At what biaxial strain in the (010) plane does the volume per atom of Hf3Ti2MoN6 (Pm) come to 10.700 Å³, within 0.010 Å³? To answer this, we carried out MACE-MPA-0 calculations with MACE. The setting can take only the values -2.4, -1.6, -0.8 and 0 %, and no other values were available for the calculations.

A first run at -2.4 % gives 10.513 Å³. Our value is too low. We know that stretching a crystal usually gives it more volume, so the next setting to try is -0.8 %, and it yields 10.707 Å³.

That result lies within the tolerance, so the search stops after two runs. Interpolation between the runs suggests that the value equals 10.700 Å³ at about -0.858 %.